The aim is to find the strain along [001] under uniaxial stress at which K3W4O12 (Im-3m) has a density of 7.34 g/cm³ within 0.01 g/cm³, using PET-MAD-S 1.6 calculations in UPET 0.3.1. Runs are available only at -2, -1, 0, +1 and +2 %.

The search starts at -1 %, where the value is 7.38 g/cm³. The last result is too high. Given that stretching a crystal usually lowers its density, the search continues with +1 %. The result there is 7.29 g/cm³. A straight line through the last two runs reaches the target at about -0.1 %. The nearest available setting, 0 %, gives 7.34 g/cm³. This is within the tolerance, and the search ends.